At what strain along [110] under uniaxial stress does the band gap of CaBr2 (rutile) come to 5.843 eV, within a tolerance of 0.004 eV? This is settled by calculations at the HSE06@PBE level in GPAW 26.7.0. Structural relaxation had been carried out in advance with PBEsol. Calculations are, however, available only at -2, -1, 0, +1 and +2 %, so the answer must be drawn from these settings alone.

At -2 %, the calculation yields 5.868 eV.

At the extreme setting tried first, the value came out too high. This leaves only the settings on one side of it, and of these 0 % is the next to be tried, yielding 5.816 eV.

A straight line through the last two runs reaches the target at about -1.0 %. The nearest available setting is -1 %, which gives 5.843 eV.

The result lies within the tolerance, so no further runs are needed.